### Finding the strain along [110] under uniaxial stress that gives BaSn2PbO6 (P4/mmm) its wanted minimum direct gap

The task: find the strain along [110] under uniaxial stress that gives BaSn2PbO6 (P4/mmm) a minimum direct gap of 2.567 eV, within 0.009 eV. We use r2SCAN in GPAW 26.7.0. Only the settings -1.6, -0.8, 0, +0.8 and +1.6 % are available for a run, and the search stays within them.

Starting at 0 %, we find 2.639 eV. This is too high, and a single run does not show which way to go. A second run at -1.6 % gives 2.653 eV. The direction is wrong, so we switch sides and calculate at +1.6 %. The result is 2.482 eV. The target falls between the values at 0 % and +1.6 %. We therefore choose +0.8 %, between the two, and get 2.564 eV. This lies within the tolerance, so the search stops after four runs.